# Screening crystals that contain oxygen for a chosen effective electron mass

The problem is to find which of 12 crystals that contain oxygen has an effective electron mass of 0.83 mₑ, within 0.03 mₑ. The effective electron mass is calculated with optB88-vdW in VASP, for one candidate at a time.

The table below lists the minimum direct gap of the candidates, as obtained in earlier calculations.

```json
[
  {"candidate": "MgP2O6 (C2/m)", "minimum direct gap (eV)": 5.195},
  {"candidate": "K3NaTe2O8 (P-3m1)", "minimum direct gap (eV)": 2.365},
  {"candidate": "NaLaTi2O6 (P4/mmm)", "minimum direct gap (eV)": 2.140},
  {"candidate": "KLiNb2O6 (R3)", "minimum direct gap (eV)": 2.787},
  {"candidate": "Ba3Sn2O7 (I4/mmm)", "minimum direct gap (eV)": 2.081},
  {"candidate": "TiO2 (I4_1/amd)", "minimum direct gap (eV)": 2.390},
  {"candidate": "In2CdO4 (spinel)", "minimum direct gap (eV)": 0.994},
  {"candidate": "Ba2ZrTiO6 (P4/mmm)", "minimum direct gap (eV)": 1.960},
  {"candidate": "Ga2CdO4 (spinel)", "minimum direct gap (eV)": 1.755},
  {"candidate": "GeCO4 (I-4)", "minimum direct gap (eV)": 4.691},
  {"candidate": "Na2O (antifluorite)", "minimum direct gap (eV)": 2.096},
  {"candidate": "ZrO2 (P4_2/nmc)", "minimum direct gap (eV)": 4.124}
]
```

Earlier results for crystals that contain oxygen show that those with a larger minimum direct gap mostly have a larger effective electron mass as well. This guides the choice of the next candidate. The first calculation, for Ga2CdO4, yields an effective electron mass of 0.19 mₑ. Too low a value calls for a larger minimum direct gap. The next candidate is ZrO2, at 4.124 eV, and it yields 0.83 mₑ. This meets the requirement, and the search is complete after two runs.